The search covers 10 crystals of 5 elements. For each candidate, UPET calculates the Debye temperature with PET-OMAD-S. The target is 347.24 K, with a tolerance of 6.00 K.

The following table lists the mean nearest-neighbour distance of each candidate. These values come from earlier calculations.

| candidate | mean nearest-neighbour distance (Å) |
|---|---|
| MgZn4HgSe2S4 (Cm) | 2.37 |
| Li2YSbTe3Se (Pm) | 2.80 |
| In2CdSnAs3P (Cc) | 2.58 |
| Cu2HgPbSeS3 (P1) | 2.35 |
| TiRuMo2CN (Imm2) | 2.03 |
| Ba2SrAl3Ge3H3 (R3) | 2.14 |
| In2CdSnAs3P (P1) | 2.58 |
| Ba2AlGaSi2H2 (Cm) | 2.13 |
| Al7InSb2As2P4 (Cm) | 2.43 |
| AlIn2BSb2As2 (Amm2) | 2.41 |

For crystals of 5 elements, earlier results show a trend. Where the mean nearest-neighbour distance is larger, the Debye temperature is mostly lower. The choice of candidates follows this trend. The first calculation is for MgZn4HgSe2S4. The Debye temperature is 260.80 K. The target is higher than this result. The next choice is Ba2SrAl3Ge3H3, whose mean nearest-neighbour distance is smaller, at 2.14 Å. It gives 335.52 K. The linear estimate through the last two points is a mean nearest-neighbour distance of about 2.10 Å. No remaining candidate matches it exactly. Ba2AlGaSi2H2 is nearest, at 2.13 Å, and gives 347.26 K. This crystal is the one that was looked for. The search ends here.